We want the biaxial strain in the (001) plane at which Ca2MgP2H4O10 (P-1) has a mean nearest-neighbour distance of 1.4877 Å, within 0.0007 Å. The calculations for this are done with MACE-MPA-0 in MACE. The available settings are -2, -1, 0, +1 and +2 %, and runs can only be done at these values.

The first run, at 0 %, gives 1.4949 Å. The current result is too high. We can use what we know, namely that stretching a crystal usually moves its atoms apart, to pick -2 % as the next setting. It gives 1.4875 Å. That is close enough to the target of 1.4877 Å, so the search stops here after two runs.